**Finding a target band gap among crystals of space group I4/mcm that contain oxygen**

Among 10 crystals of space group I4/mcm that contain oxygen, we look for one that reaches a band gap of 4.1 eV, within 0.1 eV, calculating each candidate with LDA in SIESTA.

For each candidate, the formation energy is already known from earlier calculations:

```json
[
  {"candidate": "ScGaO3", "formation energy (eV/atom)": -2.90},
  {"candidate": "SrHfO3", "formation energy (eV/atom)": -3.97},
  {"candidate": "MgZrO3", "formation energy (eV/atom)": -3.28},
  {"candidate": "SrSbNO2", "formation energy (eV/atom)": -1.74},
  {"candidate": "ScInO3", "formation energy (eV/atom)": -2.42},
  {"candidate": "MgTiO3", "formation energy (eV/atom)": -3.29},
  {"candidate": "SrBiNO2", "formation energy (eV/atom)": -1.35},
  {"candidate": "MgSnO3", "formation energy (eV/atom)": -2.14},
  {"candidate": "ScAlO3", "formation energy (eV/atom)": -3.71},
  {"candidate": "MgHfO3", "formation energy (eV/atom)": -3.39}
]
```

The choice follows a trend from earlier results for crystals of space group I4/mcm that contain oxygen: those with a higher formation energy mostly have a smaller band gap.

For SrBiNO2, the first candidate, the calculated band gap is 0.0 eV.

This is too low, so the next candidate has a lower formation energy: SrHfO3, with -3.97 eV/atom. It gives 4.1 eV.

SrHfO3 reaches 4.1 eV, close enough to 4.1 eV, and so ends the search after two runs.